The target is a maximum atomic spin moment of 3.653 μB, within 0.050 μB, among 11 crystals of space group R-3m that contain palladium. Each candidate's maximum atomic spin moment is calculated in turn with PBEsol in VASP 6.6.1. The volume per atom for each candidate, from earlier calculations:

```
candidate  volume per atom (Å³)
MnPd                       14.4
Zr2FePd3                   16.2
FePd                       13.3
Co4Ag3Pd                   13.5
Fe3Pd                      12.4
Fe2CoPd                    12.1
FePd3                      13.9
Co3Pd2                     12.3
CoNi6Pd                    11.1
FeCo2Pd4                   13.2
Co3Pd                      11.6
```

Earlier results for crystals of space group R-3m that contain palladium point to a rule that holds for most of them: a larger volume per atom goes with a larger maximum atomic spin moment. The candidates were picked on that basis.

I started with Fe2CoPd. Its maximum atomic spin moment comes out as 2.676 μB.

Too low. I moved to a larger volume per atom with MnPd (14.4 Å³), which gives 3.650 μB.

This is the crystal I was looking for, so the search ends here.